Finding the strain along [0001] under uniaxial stress at which AgNO3 (R3c) reaches a given uniaxial stress

The task is to determine at which strain along [0001] under uniaxial stress the uniaxial stress of AgNO3 (R3c) comes to 0.37 GPa within 0.04 GPa. Each run is a PBEsol calculation in Quantum ESPRESSO 7.5. Only the settings -2, -1, +1 and +2 % are open to calculation, so the search proceeds over this list alone.

Our first run is made at -2 %, and it gives -0.39 GPa.

So far the value is too low. Since more stretching needs more tensile stress, the next setting should lie on the side that corrects this, and we therefore try -1 %, which gives -0.20 GPa.

The straight line through the two latest runs meets the target at about +2.0 %. Taking the nearest available setting, +2 %, we find 0.38 GPa.

The result is within the tolerance of the target, so we stop here, having made three runs.